Which thickness of a film with (111) faces gives Rb2TiCl6 (Fm-3m) the wanted ionisation energy

The aim is to find the thickness of a film with (111) faces at which Rb2TiCl6 (Fm-3m) has an ionisation energy of 6.810 eV, to within 0.006 eV. Calculations use LDA in CP2K. All crystals entered the calculations in structures previously relaxed with PBEsol. Only the settings 5.7, 11.4, 17.1 and 22.8 Å can be computed, and the search is restricted to them.

The first run, at 5.7 Å, gives 6.947 eV. Run one was made at the edge of the available settings. Its value was too high, which leaves settings on one side only. Setting 17.1 Å comes next and gives 6.809 eV. That meets the target of 6.810 eV within the tolerance. The search ends after two runs.